**Which of the vanadium-doped crystals that contain oxygen has the wanted change in volume per atom**

The target is a change in volume per atom of 0.67 %, within 0.10 %, and the candidates are 10 vanadium-doped crystals that contain oxygen. Calculations with r2SCAN+D3(BJ) in the unnamed plane-wave code are run for one of them at a time. From earlier calculations we already know the distance to the site's neighbours of every candidate. They are collected here.

| candidate | crystal structure | defect | mean distance to neighbours (Å) |
|---|---|---|---|
| SiO2 | rutile | V-doped, cell of 48 atoms | 1.88 |
| GeO2 | rutile | V-doped, cell of 24 atoms | 1.91 |
| AsPO4 | Pnma | V-doped, cell of 48 atoms | 1.71 |
| CaTiO3 | Pnma | V-doped, cell of 40 atoms | 1.93 |
| ZrSiO4 | I4_1/amd | V-doped, cell of 48 atoms | 2.11 |
| HfTiO4 | I-4m2 | V-doped, cell of 30 atoms | 1.95 |
| Ba2ZrO4 | I4/mmm | V-doped, cell of 35 atoms | 1.97 |
| NbGaO4 | P2/c | V-doped, cell of 48 atoms | 1.91 |
| MgO | rock salt | V-doped, cell of 54 atoms | 2.13 |
| LiTaO3 | R3c | V-doped, cell of 70 atoms | 1.92 |

In earlier results for vanadium-doped crystals that contain oxygen, the distance to the site's neighbours and the change in volume per atom mostly move in opposite directions: a larger distance to the site's neighbours tends to come with a smaller change in volume per atom. This informs which candidate we take.

Our first choice is V-doped AsPO4. The result is 1.71 %.

That is too high, so we turn to a crystal with a larger distance to the site's neighbours: V-doped GeO2, whose distance to the site's neighbours is 1.91 Å. It gives 0.68 %.

The search is complete after two runs, since this crystal meets the requirement.